### K3Sb (Fm-3m): pressure required for a specified volume per atom

For K3Sb (Fm-3m), the pressure is varied until the volume per atom reaches 32.61 Å³ within 0.30 Å³. All runs use LDA in Quantum ESPRESSO. Only the settings 0, 1, 2, 3 and 4 GPa are supported for runs.

Starting at 4 GPa, the run returns 29.11 Å³. The result is too low, and because pressure lowers the volume per atom, the search moves to 3 GPa. This run gives 30.06 Å³. A straight line through the last two runs reaches the target at about 0.3 GPa. The nearest available setting is 0 GPa, which gives 34.25 Å³. From the last two runs, a linear estimate places the target at about 1.2 GPa. At 1 GPa, the nearest setting available, the result is 32.54 Å³. The target of 32.61 Å³ is met within the tolerance after four runs.